The question is which strain along [111] under uniaxial stress gives Si (diamond) a minimum direct gap of 3.198 eV, to within 0.020 eV. I answered it with G0W0@PBE calculations in ABINIT. Relaxation was done separately, with PBEsol. Runs are only available at -3, -2, -1 and 0 %.

Starting at -3 %: 2.826 eV. -1 % comes next, because the first run sat at the limit of the settings and fell short, leaving only one side. It gives 3.068 eV.

A straight line through the last two runs reaches the target at about +0.1 %. The nearest available setting is 0 %, which gives 3.185 eV. That is close enough, so the search stops after three runs.